Calculations with r2SCAN in VASP, one candidate at a time, should find which of 11 crystals of space group P3m1 has a minimum optical phonon frequency of 42.5 cm⁻¹ within 5.0 cm⁻¹. Earlier calculations provide the following values of the mean nearest-neighbour distance for the candidates.

\begin{tabular}{lr}
\hline
candidate & mean nearest-neighbour distance (Å) \\
\hline
GaInBi2 & 2.8062 \\
Hg4TeSe2S & 2.6618 \\
Hg4Te3Se & 2.7856 \\
MgSiN2 & 1.7787 \\
AlIn2AsP2 & 2.4780 \\
InBN2 & 1.7051 \\
Ga3AlAs4 & 2.4531 \\
GaAl3N4 & 1.8988 \\
ScIn3N4 & 2.1406 \\
Hg3SeS2 & 2.5870 \\
Ga3InN4 & 1.9657 \\
\hline
\end{tabular}

To choose among the candidates, the search uses what earlier results show for crystals of space group P3m1, namely that a larger mean nearest-neighbour distance mostly comes with a lower minimum optical phonon frequency.

The first candidate, Hg4TeSe2S, gives 15.2 cm⁻¹.

The result lies below the target. We therefore turn to AlIn2AsP2, whose mean nearest-neighbour distance of 2.4780 Å is smaller, and obtain 47.7 cm⁻¹.

A larger mean nearest-neighbour distance should bring the value down, so we try Hg3SeS2 (2.5870 Å) and find 18.2 cm⁻¹.

The results collected so far and the rule behind the search point to a mean nearest-neighbour distance between 2.4780 Å and 2.5870 Å. The untried candidates do not reach into this window, so the search closes without a find. Of the crystals computed, AlIn2AsP2 comes closest, with 47.7 cm⁻¹.